Searching crystals of space group R-3m for a target volume per atom

Target: a volume per atom of 15.651 Å³, within 0.400 Å³, among 14 crystals of space group R-3m. Candidates are computed one by one using AM05 in VASP. Candidates and their mean atomic mass, known beforehand:

```
candidate,mean atomic mass (u)
NiPt,126.9
TiMo,71.9
Pd3Pb2Se2,127.4
Rh3Pb2Se2,125.9
NiCu,61.1
V2AlC,35.2
Ti2CN,30.4
Ti4C3N,30.2
SiGe4,63.7
AlCuO2,30.6
YSc2In2N5,47.8
CaCN2,20.0
ScGaN2,35.7
TiWC2,63.9
```

The choice is guided by earlier results for crystals of space group R-3m: where the mean atomic mass is higher, the volume per atom is mostly larger. We start with TiWC2, which gives 9.974 Å³. Below the target, hence Rh3Pb2Se2 next, whose mean atomic mass of 125.9 u is higher. Result: 19.303 Å³. Since the value is too high, we pick TiMo with its lower mean atomic mass (71.9 u) and obtain 15.662 Å³. The result is within tolerance, so this is the crystal sought, and the search ends after three runs.